We calculate the strain normal to the plane of TiO2 (Pbcn) with LDA in VASP 6.6.1 at several values of the biaxial strain in the (100) plane until it equals 2.4 % within 0.2 %. The calculations can be run at -2, -1, +1 and +2 % and at no other setting.

The run at -1 % comes out at 1.1 %. Value too low. Since a crystal that is stretched in a plane usually gets thinner across it, next: -2 %, giving 2.3 %. The result is close enough to 2.4 %, so the search is complete after two runs.